### Target minimum direct gap for RbTlF3 (Fm-3m): search over compressive stress along z

This search targets a minimum direct gap of 2.22 eV, within 0.01 eV, for RbTlF3 (Fm-3m), varying the compressive stress along z. All runs use PBEsol in the unnamed plane-wave code. Calculations are available only at the following settings: -1, 0, 2 and 3 GPa.

The first run, at 3 GPa, gives 2.18 eV. The first run used the extreme setting at one end of the available range, and its value was already too low. Only settings on one side of it could therefore raise the value, and the next run used 2 GPa, which gave 2.23 eV. This meets the target within the tolerance. In total, two runs were needed. Between the runs, the interpolated setting for exactly 2.22 eV is about 2.20 GPa.